Sought: a crystal among 9 crystals that contain bromine whose effective hole mass is 1.035 mₑ, within 0.010 mₑ. The effective hole mass is obtained with rev-vdW-DF2 in CP2K, for one candidate at a time.

The band gap of each candidate, known from earlier calculations, is listed in the following table.

\begin{tabular}{lr}
\hline
candidate & band gap (eV) \\
\hline
K3BaSe2Br (P4/mmm) & 0.60 \\
SrCaBr4 (R-3m) & 3.78 \\
SnBrCl (Cmmm) & 1.77 \\
Bi4Se4I3Br (Pm) & 1.28 \\
Ga2AsBr (Pmn2\_1) & 0.71 \\
Bi4Se4IBr3 (Pm) & 1.23 \\
BaGeBr4 (P4/nmm) & 2.29 \\
Na6BrCl5 (Cmmm) & 4.75 \\
SrCaBrCl3 (R3m) & 4.62 \\
\hline
\end{tabular}

Earlier results for crystals that contain bromine show that those with a larger band gap mostly have a larger effective hole mass. This was used to guide the choice of candidates.

The calculation for the first candidate, BaGeBr4, yields 0.879 mₑ.

Since the value is too low, a candidate with a larger band gap is chosen. SrCaBr4 (3.78 eV) gives 0.793 mₑ.

The result for SrCaBr4 has moved away from the target, against the rule of thumb, so the band gap is not all that counts. The search is continued. With the result too low, Na6BrCl5 is taken next, as its band gap of 4.75 eV is larger. It gives 1.322 mₑ.

A straight line through the last two results puts the target at a band gap of about 4.22 eV. Of the remaining candidates, SrCaBrCl3 comes closest with 4.62 eV, and it gives 1.034 mₑ.

The target 1.035 mₑ is thereby met, so this crystal was taken as the one looked for.